Finding the share of Sr replaced by Pb that gives Sr2CuO3 (Immm) a target lattice parameter c

At which share of Sr replaced by Pb does the lattice parameter c of Sr2CuO3 (Immm) reach 13.089 Å, within 0.020 Å? You answer this with MACE-MPA-0 calculations in MACE 0.3.16. You can run the calculation only at 0, 25, 50, 75 and 100 %.

The first run, at 0 %, gives 12.771 Å. The first value is too low, and the setting behind it already lies at the edge of the range. The remaining candidates all lie on one side, and 50 % comes next. It yields 12.998 Å. A straight line through the two latest points meets the target at roughly 70 %. At 75 %, the nearest setting, the result is 13.015 Å. The last step went the right way but not far enough, so the next run goes further, to 100 %. It gives 13.082 Å. This lies within the tolerance, so the search stops.

Here are all the runs so far, listed in the order in which they were done.

```
share replaced (%)	c (Å)
0	12.771
50	12.998
75	13.015
100	13.082
```